The target is a band gap of 3.197 eV for Pb2SO5 (C2/m), with a tolerance of 0.010 eV. The biaxial strain in the (001) plane is varied, and each setting is calculated with revPBE in GPAW. Before these calculations, the structures had been relaxed with r2SCAN. Only the values -1, 0, +1 and +2 % can be sampled in the calculations.

A first run at 0 % yields 3.216 eV.

The result is above the target. A single run cannot show the direction, so the next run is at +1 %. It gives 3.163 eV.

None of the available settings fits. The target of 3.197 eV lies between the results of the neighbouring settings 0 % and +1 %. Neither is close enough. The best is 0 %, which gives 3.216 eV. By a straight line, the target would be reached at about +0.4 %.